Which of 8 crystals of space group Imm2 has a longitudinal speed of sound of 5.0 km/s, within a tolerance of 0.2 km/s? To answer this, the longitudinal speed of sound of individual candidates is calculated in turn with GFN1-xTB in tblite. Previous calculations have established the mean nearest-neighbour distance of each candidate. The table below presents these values.

```
candidate  mean nearest-neighbour distance (Å)
SiGe7Sn2                                  2.50
B5As2N3                                   1.66
SiC                                       1.82
B7As2P3N2                                 1.87
Si3Ge2Sn                                  2.46
Si4SnC5                                   1.92
Ga2In3P5                                  2.47
In3AsP2                                   2.59
```

For crystals of space group Imm2, previous results suggest that the mean nearest-neighbour distance and the longitudinal speed of sound tend to move in opposite directions: those with a larger mean nearest-neighbour distance mostly have a lower longitudinal speed of sound. This serves as a guide in the present search.

For Si3Ge2Sn, the first crystal considered, the longitudinal speed of sound comes out as 5.4 km/s. To lower the result, a candidate with a larger mean nearest-neighbour distance is selected, namely SiGe7Sn2 (2.50 Å). It yields 4.7 km/s. The result is below the target, which points to a crystal with a smaller mean nearest-neighbour distance. For Ga2In3P5, with a mean nearest-neighbour distance of 2.47 Å, the value obtained is 5.1 km/s. This crystal is therefore the one that was sought, and the search ends after three runs.